Problem: at which biaxial strain in the (110) plane does the density of CoN (zinc blende) reach 6.560 g/cm³, to within 0.008 g/cm³? This is answered by calculations with PBEsol in GPAW. Calculations can only be run at the following settings: -2, -1, 0, +1 and +2 %.

Run 1 at +1 %: 6.436 g/cm³.

The value so far is too low. Since stretching a crystal usually lowers its density, the next setting to try is 0 %, which gives 6.479 g/cm³.

A linear estimate from the last two runs puts the target near −1.9 %. We take the closest setting, −2 %, and obtain 6.562 g/cm³.

This falls within the tolerance, which ends the search.